VASP calculations with PBEsol guide the search. The target is a strain normal to the plane of -0.9 % for HfSiC2 (R3m), within 0.2 %. We vary the biaxial strain in the (0001) plane. The runs exist for -3, -1.5, +1.5 and +3 %, and for no other settings.

At -3 % the calculation gives 1.5 %.

Our current result is too high. Because a crystal that is stretched in a plane usually gets thinner across it, we choose -1.5 % next. That run gives 0.8 %.

We draw a straight line through the last two results. It hits the target near +2.1 %. We run at +1.5 %, the closest setting, and get -0.8 %.

This meets the target of -0.9 %. The search ends.